For 8 crystals of space group R32, the band gap is calculated with PBE in GPAW 26.7.0, candidate by candidate, until one reaches 4.174 eV within 0.200 eV. Before these calculations, all structures had been relaxed with PBEsol.

Each candidate's mean atomic mass is available in advance and appears in the table below.

| candidate | mean atomic mass (u) |
|---|---|
| LiAgBi2O6 | 62.88 |
| Hf2TiN3 | 74.48 |
| Mg3S2 | 27.41 |
| LaYAl2O6 | 37.78 |
| ZnSiO3 | 28.29 |
| YScAl2O6 | 28.38 |
| CaZrRu2O6 | 42.94 |
| Al3GaO6 | 24.67 |

Earlier results for crystals of space group R32 show that those with a higher mean atomic mass mostly have a smaller band gap. The search uses this to choose the next candidate. The first run, for Al3GaO6, yields a band gap of 4.935 eV. The result is too high, so the next candidate has a higher mean atomic mass: YScAl2O6, with 28.38 u. It gives 4.068 eV. The value meets the target 4.174 eV within the tolerance, so this crystal is the result of the search.